Finding the share of Sb replaced by Bi that gives Sb2S2O (single layer) a chosen mean nearest-neighbour distance

This section looks for the share of Sb replaced by Bi that gives Sb2S2O (single layer) a mean nearest-neighbour distance of 2.292 Å, allowing a tolerance of 0.006 Å. The calculations were carried out with SevenNet-l3i5 in SevenNet. For this part of the report, the only settings that could be modelled were 0, 25, 50, 75 and 100 %.

Starting at 100 % gives a value of 2.419 Å. The first run used the setting at one end of the available range, and the value it gave was too high. This meant that only the settings on one side of it were left to try, so the next run used 50 %, which gave 2.356 Å. This is closer but still short of the target, so I moved further in the same direction to 25 %, which gives 2.331 Å. The value moved towards the target without reaching it, so 0 % was tried next and gives 2.296 Å. As this falls within the tolerance, no further runs were needed.